The question is which of 12 films with (11-20) faces has an electron affinity of 4.22 eV, within 0.09 eV. The electron affinity is calculated with optB88-vdW in SIESTA, one candidate at a time. Before these calculations, all structures were relaxed with PBEsol. The band gap of each candidate is known from earlier calculations. The values are listed below.

```
candidate           crystal structure                    film  band gap (eV)
TlBiTeSe(11-20)                   R3m                   8.7 Å            0.9
MgSe(11-20)                  wurtzite                   6.3 Å            3.0
InAgO2(11-20)                    R-3m                   9.9 Å            0.5
GeTe(11-20)                       R3m                   6.2 Å            0.5
ScAl2B3N6(11-20)                    –  9 Å, Sc at the surface            2.4
AlIn2Sb2N(11-20)                 P3m1                   4.1 Å            1.6
AlInO3(11-20)                     R3c                   7.7 Å            1.8
MgZn2P2(11-20)                      –  8 Å, Zn at the surface            1.0
AlBN2(11-20)                        –  9 Å, Al at the surface            2.8
GaInSbP(11-20)                    R3m                   8.4 Å            0.9
ZnSiN2(11-20)                     R3m                   7.6 Å            1.3
Zn4CdTe2Se3(11-20)                R3m                   6.2 Å            2.0
```

Guide for the search: earlier results for films with (11-20) faces. In these, the electron affinity is mostly smaller where the band gap is larger.

1. The first candidate is MgSe(11-20). Its electron affinity comes out as 3.25 eV.
2. The result falls short. The search moves to a smaller band gap. The candidate is Zn4CdTe2Se3(11-20), at 2.0 eV. The result is 3.56 eV.
3. Too low. The next pick is ZnSiN2(11-20), whose band gap is smaller, at 1.3 eV. It gives 4.27 eV.

This crystal matches the target of 4.22 eV. The search is complete after three runs.